# Finding the pressure that gives AlIr (CsCl type) a chosen volume per atom

At which pressure does the volume per atom of AlIr (CsCl type) reach 13.03 Å³, within 0.02 Å³? Calculations with r2SCAN in VASP 6.6.1 answer this. Calculations are available only at the following settings: 0, 2, 4 and 8 GPa.

Our starting point is 0 GPa, which gives 13.42 Å³. The value so far is too high. Since pressure lowers the volume per atom, the next setting should lie on the side this indicates, so we try 4 GPa. It gives 13.22 Å³. A linear estimate from the last two runs puts the target at about 7.8 GPa. The nearest setting we can use is 8 GPa, and it gives 13.03 Å³. The result lies within the tolerance, so no further runs are needed.